Adjusting pressure to reach a target volume per atom in Te2Se7 (P1)

The aim is to find the pressure that brings the volume per atom of Te2Se7 (P1) to 25.135 Å³, to within 0.070 Å³. Each run is a calculation with PBEsol in VASP 6.6.1. Calculations are available only at 0, 0.5, 1 and 2 GPa.

At 0 GPa, the first calculation gives 25.624 Å³.

So far the value is too high. It is known that pressure lowers the volume per atom, and this points to 1 GPa as the next setting. The calculation there gives 24.794 Å³.

Drawing a straight line through the last two results puts the target near 0.59 GPa. The run is made at 0.5 GPa, the nearest available setting, and gives 25.175 Å³.

That is close enough to the target of 25.135 Å³, and the search stops here.